Calculations with MACE-MPA-0 in MACE 0.3.16 are used to determine the thickness of a film with (11-20) faces at which the mean nearest-neighbour distance of Ga4SbAsP2 (R3m) comes to 2.4213 Å, within a tolerance of 0.0006 Å. The calculations, however, can only be carried out at 4, 6, 8 and 10 Å, and at no other settings.

A first calculation at 4 Å returns 2.4020 Å. With the first setting at the end of the range giving a value that is too low, there is only one direction left in which to look. The search therefore continues with 8 Å, which yields 2.4213 Å. This lies within the tolerance of the target, so the search ends here.